The formation energy as a criterion for choosing among crystals that contain niobium

This section searches 14 crystals that contain niobium for a formation energy of −1.30 eV/atom, with a tolerance of 0.08 eV/atom. The calculations use PBE in the unnamed code and proceed candidate by candidate.

Earlier calculations give the mean nearest-neighbour distance of every candidate. These values are collected in the following table.

| candidate | structure | mean nearest-neighbour distance (Å) |
|---|---|---|
| NbSn2O6 | P-3m1 | 2.16 |
| Nb2AlC | P6_3/mmc | 2.36 |
| Zr3HfNb2C3N3 | P31m | 2.25 |
| ScNb2AlPb4O12 | Amm2 | 2.04 |
| NbCr2WN2 | P4/nmm | 2.07 |
| LiZrNbCo | Pmm2 | 2.60 |
| Zr2Nb3N5 | R-3m | 2.24 |
| Ta2NbO6 | P-3m1 | 2.10 |
| Nb2VWO8 | C2/m | 1.99 |
| HfTaNb2N4 | P3m1 | 2.21 |
| TiNbPb2O6 | P4/mmm | 2.16 |
| TiNb2Al8 | C2/m | 2.73 |
| Zr3NbO8 | I4/mmm | 2.19 |
| NbSn2BiO6 | P4/mmm | 2.24 |

In earlier results for crystals that contain niobium, the mean nearest-neighbour distance and the formation energy mostly rise together, so a larger mean nearest-neighbour distance points to a higher formation energy. This rule informs the choice. Starting with ScNb2AlPb4O12, we obtain −2.20 eV/atom. The value lies below the target. A larger mean nearest-neighbour distance is called for, and Zr2Nb3N5, at 2.24 Å, gives −1.27 eV/atom. The tolerance is satisfied. The search ends with this crystal.